Calculations at the PBEsol level in GPAW were used to locate the biaxial strain in the (001) plane at which MgCd2HgSe4 (I-42m) attains an in-plane stress of -1.107 GPa, to within 0.100 GPa. Runs can be carried out only at -2.4, -1.2, +1.2 and +2.4 %, with no intermediate settings.

The search starts at +1.2 % with a result of 0.482 GPa.

So far the value is too high. It is known that more stretching needs more tensile stress, and the search therefore continues with -2.4 %, for which we obtain -1.069 GPa.

The value is within the tolerance, which ends the search.